The volume per atom of BaSe (rock salt) as a function of share of Ba replaced by Pb

The aim is to find the share of Ba replaced by Pb that brings the volume per atom of BaSe (rock salt) to 33.794 Å³, to within 0.300 Å³. Calculations use PBE in VASP 6.6.1. Only the settings 0, 25, 50, 75 and 100 % are available for runs.

Starting at 100 %, the calculation yields 30.073 Å³. Since the opening run used a limiting setting and its value was too low, only one side is left to try. Running 75 % next gives 31.860 Å³. Drawing a straight line through the last two points puts the target near 48 %. We run the closest available setting, 50 %, and get 33.588 Å³. That is close enough to the target of 33.794 Å³, and the search stops here.